# Screening crystals with the wurtzite structure for a target band gap

The task is to find which of 8 crystals with the wurtzite structure has a band gap of 0.624 eV, within 0.050 eV. The band gap is calculated for one candidate at a time with PBE+rVV10L in VASP. For each candidate, the mean nearest-neighbour distance is already known from earlier calculations:

| candidate | mean nearest-neighbour distance (Å) |
|---|---|
| CdTe | 2.84 |
| CdSe | 2.67 |
| CdS | 2.55 |
| BP | 1.96 |
| GaN | 1.96 |
| SnC | 2.20 |
| InP | 2.57 |
| SiC | 1.89 |

In crystals with the wurtzite structure, the band gap is mostly smaller when the mean nearest-neighbour distance is larger, as earlier results show. The search uses this trend to pick candidates.

First calculated is SiC. Its band gap comes out as 2.236 eV. With the value too high, CdTe follows, with a larger mean nearest-neighbour distance of 2.84 Å. It yields 0.625 eV. The result is close enough to the target, and the search stops at this crystal.